Crystals of space group Pm: search by volume per atom

Which of the 14 crystals of space group Pm has a volume per atom of 13.01 Å³, to within 0.60 Å³? Calculations with LDA in CP2K 2026.2 answer this, taking one candidate at a time. Known mean atomic mass of the candidates:

```
candidate,mean atomic mass (u)
Cd6Sn2TeSe7,99.5
In4SeS3,79.3
CdSnTeSe,109.4
Zn2Hg2Te3Se,124.2
Zr3Si2GeN8,36.8
Ti3NiSi4,39.3
GeSnTe2,111.6
Ga3BSb2N2,61.4
In3BSb2N2,78.4
Ga2InAs3,79.8
Si6SnC,37.4
Al3BSb2N2,45.4
Zr2I3Br3,100.4
SbAs3,86.6
```

For crystals of space group Pm, earlier results indicate that the volume per atom is mostly larger where the mean atomic mass is higher. The search uses this as a guide.

Calculation begins with In4SeS3, which gives 23.01 Å³.

The value is above the target, which calls for a lower mean atomic mass. Zr3Si2GeN8, at 36.8 u, gives 13.32 Å³.

With this result the crystal matches the target of 13.01 Å³ within the tolerance, and the search stops.